We are given 11 crystals of space group Cmmm that contain oxygen and need one with a maximum zone-centre phonon frequency without LO shift of 612.85 cm⁻¹, to within 9.00 cm⁻¹. Candidates are calculated one by one using PBEsol in the unnamed code. Before starting, we collect the volume per atom of each candidate from earlier calculations in a table.

| candidate | volume per atom (Å³) |
|---|---|
| SrCu2O3 | 13.0 |
| WSiO4 | 9.3 |
| V3PbO8 | 10.8 |
| InMoO4 | 12.0 |
| BiVO4 | 12.7 |
| BaNi3O4 | 14.3 |
| VIrO4 | 10.1 |
| HfGeO4 | 11.0 |
| TiNbCr2O8 | 10.2 |
| AlMoO4 | 9.8 |
| GaMoO4 | 10.4 |

To guide the choice, we use a trend from earlier results for crystals of space group Cmmm that contain oxygen: those with a larger volume per atom mostly have a lower maximum zone-centre phonon frequency without LO shift.

A first calculation on HfGeO4 returns 794.04 cm⁻¹. To bring the value down, SrCu2O3 is calculated (volume per atom 13.0 Å³, larger): 608.92 cm⁻¹. That result matches the target of 612.85 cm⁻¹, and the search stops after two runs.